For In2Se3 (P-3m1), the strain along [11-20] under uniaxial stress was sought at which the uniaxial stress equalled 1.01 GPa to within 0.10 GPa. All runs used rVV10 in VASP. Only the settings -1.6, -0.8, +0.8 and +1.6 % were available for runs.

A first calculation at +0.8 % returned 0.51 GPa. The last result was too low. The next setting, +1.6 %, was chosen on the side indicated by the fact that more stretching needs more tensile stress. It gave 1.00 GPa. This satisfied the target value, 1.01 GPa, within the tolerance. The search was stopped after two runs.